At which biaxial strain in the (0001) plane does the density of GaInAs2 (R3m) reach 5.159 g/cm³, within 0.020 g/cm³? Calculations with r2SCAN+D3(BJ) in GPAW answer this. The settings available for runs are 0, +1.5, +3 and +4.5 %, and no others.

First run: at 0 %, the value is 5.495 g/cm³. The current value is too high. The next setting follows from physics, because stretching a crystal usually lowers its density. We choose +3 %. It yields 5.261 g/cm³. The last two runs, joined by a straight line, hit the target near +4.3 %. The closest available setting is +4.5 %, which gives 5.148 g/cm³. This is close enough to the target of 5.159 g/cm³. The search is complete.